The question here is which of 10 crystals of three elements has a minimum direct gap of 1.913 eV, to within 0.100 eV. We calculate the minimum direct gap for one candidate at a time with r2SCAN in VASP 6.6.1. From previous calculations, the mean nearest-neighbour distance of each candidate is as follows.

```
candidate,structure,mean nearest-neighbour distance (Å)
CsCuBr3,C222_1,2.6679
Pb6Te5Se,P2/m,3.2071
LiGaO2,I4_1/amd,1.9710
NaLi3H4,Pmmm,2.0488
Mg3ZnSe4,P3m1,2.5239
LiAg3Cl4,P-43m,2.4513
KInS2,R-3m,2.7895
Al2InP3,Imm2,2.3916
Pb2TeSe,R-3m,3.1446
GaB3P4,Cm,2.0067
```

Among crystals of three elements, a larger mean nearest-neighbour distance has mostly gone with a smaller minimum direct gap in earlier results. We use this to choose the next candidate.

The search begins with LiGaO2, giving 4.528 eV. Since the value is too high, a crystal with a larger mean nearest-neighbour distance comes next. That is CsCuBr3, at 2.6679 Å, and it yields 0.464 eV. The linear estimate from the last two results is a mean nearest-neighbour distance of about 2.4194 Å. The closest remaining candidate is Al2InP3, at 2.3916 Å, which gives 1.957 eV. Al2InP3 meets the target with 1.957 eV, after three runs in all.